Calculations with MACE-MPA-0, performed with MACE 0.3.16, are used to establish at which strain along [0001] under uniaxial stress the volume per atom of FeNi (R-3m) comes to 11.380 Å³ within 0.005 Å³. The settings open to calculation are restricted to -1, -0.5, 0, +0.5 and +1 %.

The search is begun at 0 %, where 11.430 Å³ is obtained. Because the current result is too high and stretching a crystal usually gives it more volume, the search proceeds to −1 %. The value found there is 11.378 Å³. This is within the tolerance, and the search ends.